It is to be determined at which biaxial strain in the (0001) plane the density of ZnS (P6_3mc) reaches 4.32 g/cm³, within 0.01 g/cm³. This is answered by calculations with revPBE+D3(BJ) in Quantum ESPRESSO. The available settings are limited to -4.5, -3, -1.5 and 0 %, and no runs are possible at other values.

The initial setting is 0 %, for which the calculation gives 4.23 g/cm³.

Because stretching a crystal usually lowers its density and the current value is too low, -1.5 % is chosen for the next run. It yields 4.32 g/cm³. With this result inside the tolerance, the search is complete after two runs.